Finding a crystal with a target effective hole mass among crystals of 5 elements

Using the unnamed code at the rVV10 level, I search 11 crystals of 5 elements for an effective hole mass of 1.3 mₑ, with a tolerance of 0.1 mₑ, calculating one candidate at a time.

The band gap of each candidate is known from earlier calculations and is listed in the table below.

| candidate | structure | band gap (eV) |
|---|---|---|
| Ge6Sn2TeSe6S | Cm | 0.706 |
| TeH5C9ClO | P-1 | 0.780 |
| Ge3Sn2Pb3Te2Se6 | Cm | 0.739 |
| Ge4Sn2Pb2SeS7 | Cm | 0.966 |
| Ge2SnPbSe3S | Cm | 0.732 |
| H3C4S2NO | P-1 | 1.032 |
| H2C9S2I2N2 | P-1 | 1.357 |
| GeSn2Pb5Te2Se6 | Cm | 0.699 |
| ZnH10C10N2F4 | P2_1/c | 2.612 |
| CuH12C4I2N20 | P4nc | 0.376 |
| PH2SeC8F3 | P-1 | 1.288 |

For crystals of 5 elements, earlier results indicate that the effective hole mass is mostly larger where the band gap is larger. This guides my choice.

For the first candidate, H2C9S2I2N2, the calculation gives 2.9 mₑ.

The result exceeds the target. I therefore choose GeSn2Pb5Te2Se6, whose band gap is smaller at 0.699 eV, and obtain 0.4 mₑ.

Following a straight line through the last two results, the target should lie near a band gap of 0.936 eV. The closest remaining candidate, Ge4Sn2Pb2SeS7 at 0.966 eV, gives 0.7 mₑ.

The last two results, joined by a straight line, place the target at a band gap of roughly 1.500 eV. I take PH2SeC8F3, whose band gap of 1.288 eV is closest, and obtain 2.3 mₑ.

A linear estimate from the last two points gives a band gap of about 1.087 eV. I therefore calculate H3C4S2NO, with 1.032 eV the closest remaining, and get 0.8 mₑ.

For a target of 1.3 mₑ, the results so far narrow the expected band gap to the interval from 1.032 eV to 1.288 eV. None of the untried candidates lies within this interval, and the search therefore ends without a hit. The best result, obtained for H3C4S2NO, was 0.8 mₑ.